Out of 11 films with (010) faces, I looked for one with an ionisation energy of 5.889 eV, within 0.050 eV. Each candidate was calculated in turn using PBE+D3(BJ) in GPAW 26.7.0. Before these calculations, the structures were relaxed using a different method, PBEsol.

Earlier calculations give the band gap for every candidate, as shown in the following table.

| candidate | crystal structure | film | band gap (eV) |
|---|---|---|---|
| AlIn2P3(010) | Imm2 | 12.2 Å | 1.339 |
| Li3AlGa2O6(010) | C2/m | 8.6 Å | 2.697 |
| Si2GeN4(010) | P2_1/m | 4.4 Å | 0.727 |
| AlIn4Sb3As2(010) | Cm | 6.7 Å | 0.259 |
| AlGaInSb3(010) | Imm2 | 4.4 Å | 0.860 |
| MgGeAs2(010) | Pna2_1 | 8.4 Å | 1.117 |
| AlGaInP3(010) | Imm2 | 4.0 Å | 1.715 |
| BiSb3Te5Se(010) | Cm | 8.5 Å | 0.776 |
| SiGeO4(010) | Cmmm | 15.3 Å | 2.316 |
| Sb4Te5Se(010) | Cm | 8.5 Å | 0.763 |
| AlGa2N3(010) | Imm2 | 9.5 Å | 2.139 |

In earlier results for films with (010) faces, the band gap and the ionisation energy mostly rise together, with a larger band gap going with a higher ionisation energy, and this guided the choice. First, MgGeAs2(010) was calculated, and the result is 5.209 eV. Since the result is too low, I moved to AlGaInP3(010), whose band gap is larger at 1.715 eV, and this gives 5.505 eV. The last two results give a linear estimate of about 2.491 eV for the band gap. Among those left, SiGeO4(010) comes nearest at 2.316 eV, and its result is 7.650 eV. As this is too high, a crystal with a smaller band gap was needed, and AlGa2N3(010), at 2.139 eV, gives 5.862 eV. This is close enough to 5.889 eV to meet the tolerance, so this crystal is the one that was wanted.